Problem: at which biaxial strain in the (0001) plane does the electronic permittivity of Be3CS (P3m1) reach 8.719, to within 0.020? We answer this with PBE+D3(BJ) calculations in VASP 6.6.1. Keep in mind that calculations are available only at -3.6, -2.4, -1.2 and 0 %, so the answer has to be one of these settings.

At 0 %, the first calculation yields 8.531.

A value that is too low at an extreme setting leaves only one direction open. Accordingly, -2.4 % was examined next, and it gave 8.729. That is within the tolerance, which ends the search after two runs.